The aim was to find the biaxial strain in the (0001) plane at which the mean nearest-neighbour distance of NbVSe4 (P-6m2) reached 2.540 Å, within 0.001 Å. Each run was a PBE+D3(BJ) calculation in GPAW. Only -1.6, -0.8, 0, +0.8 and +1.6 % were available as settings for the runs.

The first calculation was done at +0.8 % and gave 2.547 Å.

The last value was too high. The next setting, 0 %, was taken from the side indicated by the fact that stretching a crystal usually moves its atoms apart, and the run gave 2.540 Å. The result matched the target of 2.540 Å within the tolerance, and no further runs were made.